Runs with rVV10 in the unnamed code are used to find the pressure at which VGe2BiS5 (P3m1) reaches a lattice parameter a of 3.741 Å. A deviation of up to 0.005 Å is accepted. The runs are limited to 0, 1.5, 3 and 6 GPa.

At 0 GPa, the first run yields 3.848 Å. The current value is too high. The next setting follows from physics, because pressure usually shortens the lattice parameters. We choose 3 GPa. It yields 3.791 Å. By a linear estimate, the target lies at about 5.6 GPa. The next run is at 6 GPa, the nearest available setting. It yields 3.740 Å. This falls within the tolerance of the target value, 3.741 Å. The search ends after three runs.

The table gives each run in the sequence in which it was done.

| pressure (GPa) | a (Å) |
|---|---|
| 0 | 3.848 |
| 3 | 3.791 |
| 6 | 3.740 |